The aim is to find the share of Y replaced by Pb at which YS (rock salt) attains a lattice parameter a of 5.643 Å, to within 0.020 Å. Calculations with LDA in Quantum ESPRESSO 7.5 provide the answer. We restrict the runs to 0, 25, 50, 75 and 100 %, and no intermediate settings are computed.

We begin at 0 % and obtain 5.415 Å. With the first run at the edge of the range and its value too low, every remaining candidate lies on one side. The search turns to 50 % and obtains 5.643 Å. The value now falls within the tolerance, which ends the search after two runs.